**A screen of crystals that contain indium for a chosen elastic constant C11**

Among 8 crystals that contain indium, the workflow searches for one with an elastic constant C11 of 86 GPa within 4 GPa. The elastic constant C11 is obtained from PET-OMat-S calculations in UPET, one candidate at a time.

Earlier calculations provide the volume per atom for every candidate, as shown in the following table.

| candidate | structure | volume per atom (Å³) |
|---|---|---|
| In3Ag2Au3Pd4 | P-3m1 | 17.77 |
| In3Co3Ni2Pd4 | P3m1 | 14.85 |
| Ga3In3WO12 | R3 | 11.80 |
| LiLu4InS8 | F-43m | 24.00 |
| Li2GdIn | Heusler | 20.70 |
| K2InTl | F-43m | 34.87 |
| In2Ni6C | Fm-3m | 12.12 |
| Al2Ga2InP5 | I-4m2 | 21.90 |

Among crystals that contain indium, a larger volume per atom has mostly gone with a lower elastic constant C11 in earlier results. This trend guides the choice of candidates.

Starting with In3Co3Ni2Pd4, the calculated elastic constant C11 is 198 GPa. Because the value is too high, the search turns to K2InTl, which has a larger volume per atom (34.87 Å³). The calculation gives 19 GPa. Since the value is too low, a candidate with a smaller volume per atom is chosen next. This is LiLu4InS8, whose volume per atom is 24.00 Å³, and its result is 81 GPa. From the last two points, a straight line predicts a volume per atom of roughly 23.12 Å³. The nearest remaining crystal is Al2Ga2InP5, with 21.90 Å³. It yields 141 GPa. The search ends here without a match. Judging by the results so far and the rule that guided the search, the wanted crystal should have a volume per atom between 21.90 Å³ and 24.00 Å³, yet none of the untried candidates falls in that range. The closest result came from LiLu4InS8, at 81 GPa.